At which strain along a shortest lattice vector under uniaxial stress does the minimum direct gap of GeSnO4 (single layer) reach 3.263 eV, give or take 0.009 eV? Calculations with PBEsol in GPAW can answer that. The choice is limited to the settings that can actually be calculated, namely -1.6, -0.8, 0, +0.8 and +1.6 %.

A first calculation at 0 % yields 3.161 eV.

The value is below the target, and it is not yet clear which way the setting should change. At +1.6 % the result is 3.069 eV.

Drawing a straight line through the last two results puts the target near −1.77 %. We take −1.6 %, the closest setting on offer, and get 3.257 eV.

This is close enough to the target of 3.263 eV, and the search stops.